## Locating the pressure at which AlAs (zinc blende) attains a given band gap

A series of PBEsol calculations in VASP 6.6.1 was undertaken to establish the pressure at which the band gap of AlAs (zinc blende) lies within 0.008 eV of 1.249 eV. Calculations can be carried out only at the following settings: 0, 2, 4 and 8 GPa.

The initial run was made at 0 GPa and produced 1.337 eV. The first run used the setting at one end of the range, and its value came out too high. That leaves only the settings on one side, so 2 GPa is tried next. It gives 1.292 eV. A straight line through the last two runs reaches the target at about 3.9 GPa. The nearest available setting is 4 GPa, which gave 1.249 eV. The search is therefore complete, having required three runs in total.